# Finding the biaxial strain in the (001) plane at which Cs2CdPbBr6 (Fm-3m) reaches a target volume per atom

For Cs2CdPbBr6 (Fm-3m), we look for the biaxial strain in the (001) plane that gives a volume per atom of 38.987 Å³ within 0.100 Å³. Each run is a calculation with PBE+D3(BJ) in CP2K 2026.2. Only the settings -2, -1, 0, +1 and +2 % can be used in the calculations.

At 0 %, the calculation yields 37.852 Å³. The value obtained so far is too low. Since stretching a crystal usually gives it more volume, the next run uses +1 %, which gives 38.418 Å³. A straight line through the last two runs reaches the target at about +2.0 %. The nearest available setting is +2 %, which gives 38.994 Å³. This agrees with the target of 38.987 Å³ within the tolerance, which concludes the search after three runs.

The table below lists all runs described above, in the order in which they were carried out.

```
strain (%),volume per atom (Å³)
0,37.852
1,38.418
2,38.994
```